For B2PN (P-4m2), the strain along [001] under uniaxial stress is sought that gives a band gap of 0.56 eV, with a tolerance of 0.01 eV. All runs use PBE in Elk. Before these calculations, all structures were relaxed with r2SCAN. Calculations can be carried out at the following settings only: 0, +1.5, +3 and +4.5 %.

First setting: 0 %. Result: 0.51 eV.

Since the result at the extreme setting was already too low, the search continues on the one remaining side with +1.5 %, which gives 0.56 eV.

The result agrees with the target of 0.56 eV to within the tolerance, so the search is complete after two runs.